For NbW3S8 (Pmm2), I searched for the biaxial strain in the (010) plane that gives a volume per atom of 19.010 Å³, within 0.060 Å³. The runs used r2SCAN+D3(BJ) in the unnamed code. The runs are limited to 0, +1.2, +2.4 and +3.6 %.

Starting at 0 %, I got 18.242 Å³. The current value is too low. The relevant fact here is that stretching a crystal usually gives it more volume. Following it, the next setting is +2.4 %. That run gives 18.993 Å³. That is close enough to the target of 19.010 Å³, and I stopped there.